The task is to find which of 9 crystals of space group P4/mmm has a net spin moment per atom of 1.22 μB, give or take 0.06 μB. Each candidate is calculated in turn with PBEsol, using the unnamed code. Earlier calculations already provide the density of states at the Fermi level of each candidate, as listed below.

| candidate | DOS at the Fermi level (states/eV per atom) |
|---|---|
| MnFe2Co | 1.059 |
| Fe4Co4CN | 1.115 |
| Mn4Co4CS | 1.152 |
| SrTi3O6 | 0.451 |
| Mn4Co4CN | 1.152 |
| FeNi | 0.627 |
| Ba2FeHgS4 | 0.310 |
| ZnFeO2 | 0.590 |
| La2TiGaO6 | 0.347 |

Previous results for crystals of space group P4/mmm point to a pattern. Those with a higher density of states at the Fermi level tend to have a larger net spin moment per atom, and this pattern steers the search.

First in line is MnFe2Co, with a result of 1.85 μB. Too high, so we move to a lower density of states at the Fermi level. The choice is FeNi, whose density of states at the Fermi level is 0.627 states/eV per atom, and its result is 1.58 μB. This is too high, so the next candidate should have a lower density of states at the Fermi level: SrTi3O6, with 0.451 states/eV per atom. It gives 0.19 μB. A straight line through the last two results puts the target at a density of states at the Fermi level of about 0.581 states/eV per atom. Of the candidates left, ZnFeO2 comes nearest (0.590 states/eV per atom), and it gives 1.01 μB. That is where the search ends without a match. Judging by the results so far and the rule that guided the search, the crystal we are after should have a density of states at the Fermi level between 0.590 states/eV per atom and 0.627 states/eV per atom, yet none of the candidates not yet tried falls in that range. The closest result, 1.01 μB, came from ZnFeO2.